Which of 10 crystals that contain aluminium has a band gap of 0.34 eV, within 0.06 eV? We calculated the band gap one candidate at a time with PBE+D3 in GPAW. Each structure was first relaxed with PBE, and these calculations started from the result.

The table gives the known mean atomic mass of every candidate.

```
candidate     structure  mean atomic mass (u)
Al4In4Sb5As3       P3m1                 87.55
AlInAs2           P-4m2                 72.91
Al2InP2N          I-4m2                 40.79
AlBAs2            P-4m2                 46.91
Al2Ga4As3P3       P-4m2                 54.21
AlGaSbP             R3m                 62.36
AlP3O9               Cc                 20.30
Al2AsP            P-4m2                 39.96
Al2Ga2InP5           Cm                 46.31
GaAlSb2           F-43m                 85.06
```

In earlier results for crystals that contain aluminium, the band gap was mostly smaller where the mean atomic mass was higher. The search uses this as a guide. Starting with Al2AsP, we obtain 1.48 eV. This is too high, so we turned to a crystal with a higher mean atomic mass: Al2Ga4As3P3, whose mean atomic mass is 54.21 u, gives 1.22 eV. The value is above the target, and the next candidate therefore has a higher mean atomic mass. For AlGaSbP, with 62.36 u, the result is 0.31 eV. This is within the tolerance, so the crystal sought has been found after three runs.